The aim is to find, among 13 crystals of space group C2/c that contain oxygen, one with a formation energy of −2.74 eV/atom, within 0.07 eV/atom. Candidates are calculated one at a time with PBE in CP2K 2026.2.

The table lists the mean atomic mass of each candidate, which is already known.

| candidate | mean atomic mass (u) |
|---|---|
| AlCuSi2O6 | 24.3 |
| Y2C2N4O | 30.4 |
| Li2ZrO3 | 25.5 |
| NaAlSi2O6 | 20.2 |
| Mg2ZnO3 | 27.0 |
| BaCuAgO2 | 68.1 |
| Al2Ge2O7 | 28.3 |
| CaAl4O7 | 21.7 |
| NaBiO2 | 66.0 |
| InCuW2O8 | 56.2 |
| ScTaO4 | 48.3 |
| ScCuSi2O6 | 26.1 |
| ScAuO3 | 58.0 |

Guiding the choice here is a trend from earlier results for crystals of space group C2/c that contain oxygen, in which a higher mean atomic mass mostly comes with a higher formation energy.

First, Mg2ZnO3 is calculated, giving −2.16 eV/atom. NaAlSi2O6 follows, as its mean atomic mass of 20.2 u is lower and the last result was too high. The result is −2.71 eV/atom. That value lies within the tolerance, and the search among crystals ends here after two runs.